Calculations with rev-vdW-DF2 in CP2K, done for one candidate at a time, are used to find which of 12 crystals of space group I4/mmm has a density of states near the Fermi level of 0.50 states/eV per atom, within 0.03 states/eV per atom. With r2SCAN, the crystal structures had been relaxed prior to the calculations reported here.

The following table lists the known mean atomic mass of every candidate.

```
candidate  mean atomic mass (u)
YRh2Ge2                      88
Hf4N3                       108
TiMo8                        91
HfNb2N3                      68
BaRh2As2                     99
BaRh2Bi2                    152
Ti3WC4                       47
Ta3NbRu4                    130
Ta2NbW5                     172
TiNb2N3                      46
Ti3MoC4                      36
GaRu3                        93
```

Since earlier results for crystals of space group I4/mmm show a higher density of states near the Fermi level mostly where the mean atomic mass is higher, the candidates are chosen with this in mind. A first calculation, for Ta3NbRu4, yields a density of states near the Fermi level of 0.83 states/eV per atom. With the value above the target, TiMo8 is tried next for its lower mean atomic mass of 91 u. The result is 0.54 states/eV per atom. A straight line through the last two results puts the target at a mean atomic mass of about 86 u. Of the candidates left, YRh2Ge2 comes nearest (88 u), and it gives 0.49 states/eV per atom. The target is met by YRh2Ge2, at 0.49 states/eV per atom.